The aim was to identify, among 13 crystals of space group R3m, a crystal whose band gap is 4.52 eV to within 0.20 eV, with each candidate calculated in turn by HSE06@PBE in GPAW 26.7.0. The geometries were taken from earlier relaxations performed with PBE.

The mean atomic mass of each candidate, which was already known, is listed in the following table.

```
candidate      mean atomic mass (u)
CsTlPtBr3Cl3                  97.60
MgSnSeS                       63.51
AlBN2                         16.45
SrSnS3                        60.50
Al4In4SbAs3P4                 64.85
LiSbTe2                       95.97
CaSnS3                        50.99
LiYNCl                        36.33
MgAl2O4                       20.32
NaBS2                         24.48
ZnCdSe2                       83.93
GeSnTeS                       87.75
GaBSbP                        58.32
```

In earlier results for crystals of space group R3m, crystals with a higher mean atomic mass mostly had a smaller band gap, which guides the selection here.

Calculated first, GaBSbP has a band gap of 1.27 eV.

Being too low, this led us to a candidate with a lower mean atomic mass, namely AlBN2 (16.45 u), for which the calculation gives 4.47 eV.

This matches the target of 4.52 eV within the tolerance, so this crystal is the one in question.